To find the biaxial strain in the (0001) plane that brings the in-plane stress of W4MoN5 (P-6m2) to -6.96 GPa (within 1.00 GPa), a series of PBE calculations was run in CP2K. Only the following settings can be checked: -2, -1, +1 and +2 %.

Starting at +1 % yields 6.27 GPa.

Current result: too high. It is known that more stretching needs more tensile stress. That points to -1 %, which gives -6.86 GPa. Since this is within tolerance, the search ends after two runs.